Our question is this: which pressure brings the band gap of KLaSn2O6 (P4/mmm) to 1.660 eV, to within 0.030 eV? To find out, we run calculations with PBEsol in Quantum ESPRESSO. The available settings are 0, 2.5, 5, 7.5 and 10 GPa, and runs can only be done at these values.

The calculation at 0 GPa comes first and gives 1.481 eV. Here is what we know so far: the first run used the end of the range, and its value is too low. The remaining settings all lie on one side of it. Trying 5 GPa next, we get 1.836 eV.

If we draw a straight line through the last two results, it hits the target at about 2.5 GPa. We run the nearest available setting, 2.5 GPa, and get 1.663 eV. We have hit the target of 1.660 eV closely enough, so no more runs are needed. In total the search took three runs.